Using PBEsol in VASP, I look for the biaxial strain in the (10-10) plane at which the strain normal to the plane of GaIn3O6 (R3) equals 0.737 %, within 0.100 %. You can choose among -1.6, -0.8, +0.8 and +1.6 %, since these are the settings at which runs can be done.

At +0.8 %, the first result is -0.708 %. The current result is too low. I use the fact that a crystal that is stretched in a plane usually gets thinner across it to choose the side, and run -1.6 %. The result is 1.499 %.

The linear estimate from the last two runs is about -0.77 %. I use -0.8 %, the nearest available setting, which gives 0.740 %. Close enough: the search finishes here, after three runs in total.